### Finding a target density of states near the Fermi level among crystals of space group I-4m2 that contain germanium

Target: a density of states near the Fermi level of 0.388 states/eV per atom, tolerance 0.020 states/eV per atom, among 11 crystals of space group I-4m2 that contain germanium. The calculations use PBEsol in CP2K 2026.2 and treat one candidate at a time.

The table gives the known mean atomic mass of each candidate.

| candidate | mean atomic mass (u) |
|---|---|
| NiPtGe | 108.80 |
| CoNi2Si3Ge3 | 53.16 |
| InGeSbTe4 | 117.09 |
| TiGe | 60.25 |
| PdPtGe | 124.71 |
| WGeO4 | 53.41 |
| TaGe | 126.79 |
| WMoGe | 117.47 |
| SiGe | 50.36 |
| GaGe | 71.18 |
| Ge5C | 62.53 |

Earlier results on crystals of space group I-4m2 that contain germanium guide the selection. Where the mean atomic mass is higher, the density of states near the Fermi level is mostly higher as well. The search begins with WMoGe, whose density of states near the Fermi level is 0.728 states/eV per atom. That is too high, so the next candidate has a lower mean atomic mass: TiGe, at 60.25 u. It gives 0.385 states/eV per atom. The candidate TiGe meets the target with 0.385 states/eV per atom, after two runs.